**AlGa2In3P6 (Pm): the shear strain between [010] and [100] required for a prescribed minimum direct gap**

For AlGa2In3P6 (Pm), we searched for the shear strain between [010] and [100] yielding a minimum direct gap of 1.393 eV within 0.020 eV, with each run calculated at the rSCAN level in GPAW. Structural relaxation preceded these calculations and was done with r2SCAN. Runs can be carried out only at 0, +2.25, +4.5 and +6.75 %, with no intermediate settings.

The search starts at 0 % with a result of 1.563 eV. With the first run placed at one end of the range of settings and its result too high, all remaining candidates lie on a single side. Among them, +4.5 % comes next, and it gives 1.444 eV. From a straight line through the last two points, the target should lie at roughly +6.4 %. The run at +6.75 %, the nearest setting available, yields 1.329 eV. Neither +4.5 % nor +6.75 %, which are adjacent among the available settings, brings the result within the tolerance, even though the target of 1.393 eV lies between their results. The closest is +4.5 %, with 1.444 eV. On a straight line between the two results, the target would be reached at about +5.5 %.